**Screening crystals of space group I4/mmm by minimum direct gap**

Among 12 crystals of space group I4/mmm, we seek one with a minimum direct gap of 0.42 eV, allowing a deviation of 0.10 eV. Each candidate is calculated separately with r2SCAN, using VASP.

Earlier calculations give the mean nearest-neighbour distance of each candidate, and these values are listed in the following table.

| candidate | mean nearest-neighbour distance (Å) |
|---|---|
| Ba2CdN2 | 2.2782 |
| MgSc2O4 | 1.8904 |
| Li2PdH4 | 1.7976 |
| BaAu2S2 | 2.8333 |
| K5Sr2Bi3 | 3.6004 |
| Rb5Sr2Bi3 | 3.7004 |
| Y2InN3 | 2.3619 |
| BaMg2P2 | 2.7684 |
| Na2HgSe2 | 2.6669 |
| K2PdH4 | 1.9865 |
| Cs2Rb2Br2O | 2.9646 |
| Na5Sr2Bi3 | 3.3434 |

Since earlier results for crystals of space group I4/mmm show that those with a larger mean nearest-neighbour distance mostly have a smaller minimum direct gap, the mean nearest-neighbour distance served as a guide in choosing the next candidate.

The search begins with Na5Sr2Bi3, and the calculation gives 0.57 eV. That result is too high, so the next candidate is a crystal with a larger mean nearest-neighbour distance: K5Sr2Bi3, whose mean nearest-neighbour distance is 3.6004 Å. It gives 0.43 eV. With this the search ended, since this crystal meets the target of 0.42 eV, after two runs in total.